# A search over pressure for a given lattice parameter c in ZrHf3N2 (Amm2)

To see at which pressure ZrHf3N2 (Amm2) attains a lattice parameter c of 7.4791 Å, within 0.0100 Å, we run a sequence of calculations with r2SCAN in VASP. The calculations are limited to a fixed set of settings, namely 0, 5, 10, 15 and 20 GPa, and no values in between are available.

At 20 GPa, the starting point, the result is 7.3776 Å.

The value so far is too low. Since pressure usually shortens the lattice parameters, the next setting should lie on the side this indicates, and so we take 15 GPa, which gives 7.4248 Å.

If we draw a straight line through the last two points, it meets the target near 9.2 GPa. We take 10 GPa, the closest setting we have, and obtain 7.4763 Å.

With this the target of 7.4791 Å is reached within the tolerance, and the search ends after three runs.